For Pt (fcc), we search for the share of Pt replaced by Au that gives a bulk modulus of 215.75 GPa within 5.00 GPa. The calculations use PET-OMAD-S in UPET 0.3.1. Only the settings 0, 25, 50, 75 and 100 % are open to calculation.

Our first run uses 100 % and returns 160.81 GPa.

A first result below the target at the outermost setting leaves only one direction open. The search therefore turns to 50 % and finds 217.94 GPa.

The value falls within the tolerance, and the search concludes here.